### Candidates among crystals of three elements for a specified mean nearest-neighbour distance

Question: which of 14 crystals of three elements reaches a mean nearest-neighbour distance of 2.410 Å, within 0.040 Å? I compute candidates one by one using PBE+D3(BJ) in VASP. The table shows the mean atomic mass, which is known for all candidates.

| candidate | structure | mean atomic mass (u) |
|---|---|---|
| ZrTiI8 | C2 | 115.43 |
| Sb2Te2Se | R-3m | 115.54 |
| InBiSe3 | P2_1/m | 112.14 |
| AlIn7P8 | P-6m2 | 67.41 |
| CuPS2 | Pnma | 39.66 |
| Pt3TeSe5 | R3 | 123.08 |
| AsTe3H | R-3 | 91.75 |
| Sb2Te2Se | R3m | 115.54 |
| Mo2Te3Se | Pm | 108.95 |
| TiSO | P-4m2 | 31.98 |
| NbSnS4 | P3m1 | 56.64 |
| TiSn2Se6 | P-3m1 | 84.35 |
| NbSbF8 | C2/m | 36.67 |
| Cd2PI | P3m1 | 95.67 |

Earlier results for crystals of three elements show that those with a higher mean atomic mass mostly have a larger mean nearest-neighbour distance. I use this to guide the choice. First, TiSO: 2.056 Å. Since the value falls short, I move to a higher mean atomic mass and choose AlIn7P8 (67.41 u). The result is 2.399 Å. It matches the target of 2.410 Å, and I stop after two runs.